Finding the share of Cl replaced by I that gives CsPbCl3 (cubic perovskite) a desired mean nearest-neighbour distance

For CsPbCl3 (cubic perovskite), the share of Cl replaced by I is sought at which its mean nearest-neighbour distance comes to 3.19 Å, within 0.02 Å, by means of PBE calculations performed with CP2K 2026.2. Calculations are available only at 0, 33.3, 66.7 and 100 %, so the answer can be given only in terms of these settings.

At 0 %, the initial run produces 3.12 Å. The opening run used a setting at the limit of the range, and its value turned out to be too low. This left only one side of the range open, so the search moved on to 66.7 %, where the value was 3.31 Å. From a straight line through the last two results, the target should be reached at about 25 %, and the run at the nearest available setting, 33.3 %, yields 3.20 Å. This falls within the tolerance around the target of 3.19 Å, so the search closes after three runs.

The complete sequence of runs set out above is given in the table below, from the first calculation to the last.

| share replaced (%) | mean nearest-neighbour distance (Å) |
|---|---|
| 0 | 3.12 |
| 66.7 | 3.31 |
| 33.3 | 3.20 |